Looking for the right lattice parameter a among crystals with the zinc-blende structure

We're looking among 10 crystals with the zinc-blende structure for one with a lattice parameter a of 5.62 Å, to within 0.07 Å. We work through them one by one, using SevenNet-l3i5+D3(BJ) in SevenNet 0.13.0. We already have the mean atomic mass for every candidate, listed below.

| candidate | mean atomic mass (u) |
|---|---|
| InN | 64.4 |
| MgSe | 51.6 |
| HgSe | 139.8 |
| CdSe | 95.7 |
| MgTe | 76.0 |
| GaSb | 95.7 |
| SnC | 65.4 |
| AlN | 20.5 |
| BP | 20.9 |
| AlP | 29.0 |

Here's a helpful pattern: among crystals with the zinc-blende structure, the mean atomic mass and the lattice parameter a tend to rise together. A higher mean atomic mass mostly means a larger lattice parameter a. Starting with BP, the result is 4.50 Å. Too low. Next is MgTe, whose mean atomic mass is higher at 76.0 u, and it gives 6.41 Å. From a straight line through the last two results, the target sits at about 53.2 u in mean atomic mass. Nearest of the remaining candidates is MgSe (51.6 u), which gives 5.92 Å. A straight line through the last two results puts the target at a mean atomic mass of about 36.7 u. The closest remaining candidate is AlP, at 29.0 u, and it gives 5.45 Å. So here's where we ended up after four runs. Going by the results and the rule we searched with, the crystal we want should have a mean atomic mass between 29.0 u and 51.6 u. None of the candidates we haven't tried falls in that window, though. The closest we got was AlP, at 5.45 Å.